Screening of films with (11-20) faces for a specified ionisation energy

The task is to find which of 14 films with (11-20) faces has an ionisation energy of 4.59 eV, to within 0.10 eV. The ionisation energy is calculated for one candidate at a time with r2SCAN+rVV10 in the unnamed plane-wave code.

The band gap of each candidate is known from earlier calculations and is listed below.

\begin{tabular}{lrrr}
\hline
candidate & crystal structure & film & band gap (eV) \\
\hline
Pb5Te3Se2(11-20) & R-3m & 6.7 Å & 0.218 \\
Y2ZnNiO6(11-20) & R-3 & 10.9 Å & 0.871 \\
RbPb2AsBr2(11-20) & P-6m2 & 6.4 Å & 0.806 \\
MgCN2(11-20) & P6\_3/mmc & 8.1 Å & 3.559 \\
CdPbTe2(11-20) & R-3m & 11.2 Å & 0.221 \\
LiTaO3(11-20) & R3c & 10.4 Å & 4.004 \\
ZnTe(11-20) & P6\_422 & 11.4 Å & 0.729 \\
CdS(11-20) & wurtzite & 10.3 Å & 2.153 \\
Al4SbAsP2(11-20) & R3m & 8.0 Å & 1.197 \\
CaClF(11-20) & P6\_3/mmc & 3.9 Å & 6.176 \\
Zn4TeSe2S(11-20) & P3m1 & 10.0 Å & 2.154 \\
MgZnO2(11-20) & R3m & 8.1 Å & 2.261 \\
WSiC2(11-20) & P3m1 & 4.6 Å & 0.318 \\
SrTa2O6(11-20) & P-31m & 10.6 Å & 4.678 \\
\hline
\end{tabular}

The selection draws on earlier results for films with (11-20) faces, in which a larger band gap has mostly been accompanied by a higher ionisation energy.

1. Starting with LiTaO3(11-20), the ionisation energy comes out at 7.25 eV.
2. Being too high, this points towards a smaller band gap. The candidate Pb5Te3Se2(11-20), with a band gap of 0.218 eV, gives 4.55 eV.

This crystal meets the requirement, and no further candidates need checking.